### Which share of Cl replaced by F gives RbCl (rock salt) the longitudinal speed of sound we want

At what share of Cl replaced by F does RbCl (rock salt) reach a longitudinal speed of sound of 3.24 km/s, to within 0.02 km/s? I run PBEsol calculations in Quantum ESPRESSO to answer that. Keep in mind that the setup allows 0, 25, 50, 75 and 100 % and nothing else.

The first run, at 75 %, gives 3.34 km/s. That is too high, and one run does not tell me which way to go, so I make a second run at 50 %. It gives 3.25 km/s. This lies within the tolerance, so I stop the search.